Among 12 crystals of space group P3m1, I want the one whose minimum direct gap comes to 1.293 eV within 0.200 eV. The minimum direct gap is calculated with HSE03 in VASP, candidate by candidate. The geometries come from an earlier relaxation with PBE. The candidates with their known mean atomic mass:

| candidate | mean atomic mass (u) |
|---|---|
| HfSiC2 | 57.65 |
| LaYO3 | 55.16 |
| Ga2InAs2P | 72.51 |
| ZnSiN2 | 30.37 |
| Cd6TeSe2S3 | 88.02 |
| Al3SbAs2 | 58.76 |
| Ga2AsP | 61.34 |
| Al2GaSb2As | 73.69 |
| MgSnN2 | 42.76 |
| HfGe3Sn4 | 108.90 |
| ScAlN2 | 24.99 |
| NaAu2Br2Cl | 102.03 |

I go by a trend from earlier results for crystals of space group P3m1: the ones with a higher mean atomic mass mostly have a smaller minimum direct gap. First candidate: ScAlN2. Its minimum direct gap comes out as 4.237 eV. Too high, so next a crystal with a higher mean atomic mass: Ga2InAs2P, at 72.51 u. It gives 0.388 eV. Taking the last two results as a straight line, the target lies at a mean atomic mass near 61.34 u, so I calculate Ga2AsP (61.34 u) next: 1.355 eV. It matches 1.293 eV within the tolerance, so this is the crystal I wanted.